The question is at which biaxial strain in the (001) plane the volume per atom of FeP (Pnma) reaches 11.09 Å³, within 0.01 Å³. I answer it with PET-OMat-S calculations in UPET 0.3.1. I can run the calculation at -1.5, -1, -0.5 and 0 % and at no other setting.

At 0 % the result is 11.32 Å³. It is known that stretching a crystal usually gives it more volume. The value I have is too high, so I stepped to -1 % on the appropriate side and obtained 11.16 Å³. The straight line through the last two results meets the target at about -1.44 %. At -1.5 %, the closest setting, the result is 11.09 Å³. That is within tolerance, so I stopped there.